At which biaxial strain in the (0001) plane does the density of TaNb2Co8Mo (R3m) come to 10.15 g/cm³, within 0.02 g/cm³? Calculations with MACE-MPA-0, run in MACE 0.3.16, are used to find out. Calculations are available only at -2, -1, 0, +1 and +2 %.

At 0 %, the first calculation gives 10.24 g/cm³.

At this stage the result is too high. It is known that stretching a crystal usually lowers its density, so the search moved to +2 %, which gave 10.03 g/cm³.

On a linear estimate from the two latest runs, the target lies near +0.9 %. The nearest setting is +1 %, giving 10.14 g/cm³.

As this is within the tolerance around the target, the search ends.